At which pressure does the Grüneisen parameter of ScN (rock salt) reach 1.70, within 0.01? This is answered here by calculations with PBEsol in VASP. Keep in mind that runs exist only for 0, 1.5, 3 and 6 GPa, so the answer must be one of these settings.

The search starts at 0 GPa, and the value there is 1.75.

The search began at one boundary of the settings, where the value proved too high. Moving to the only side left, it tries 3 GPa and finds 1.69.

Since this lies within the tolerance, the search is finished.

Exactly 1.70 would lie at about 2.50 GPa, according to an interpolation between the runs.